ZrHfO4 (P-4m2): adjusting strain along [110] under uniaxial stress to reach a required band gap

At which strain along [110] under uniaxial stress does the band gap of ZrHfO4 (P-4m2) reach 3.89 eV, within 0.02 eV? This is answered by calculations with PBE in VASP. The setting can take only the values 0, +1.2, +2.4 and +3.6 %, and each run uses one of these.

A first calculation at +2.4 % gives 4.02 eV. The value is above the target. Since a single point gives no direction, a second run follows at +3.6 %. It gives 3.88 eV. This meets the target of 3.89 eV within the tolerance. The search is complete.